At which share of Al replaced by In does the bulk modulus of Al2O3 (R-3c) come to 181.23 GPa, within 1.00 GPa? This was determined from PBEsol calculations in the unnamed plane-wave code. Runs can only be performed at the following settings: 0, 25, 50, 75 and 100 %.

The initial run was done at 25 % and yields 213.48 GPa.

This is too high, and from one run the direction to go is not known, so a second run is made at 50 %. It gives 181.07 GPa.

That lies within the tolerance, and no further runs were needed.

Interpolating between the runs, a value of exactly 181.23 GPa is estimated at about 49.9 %.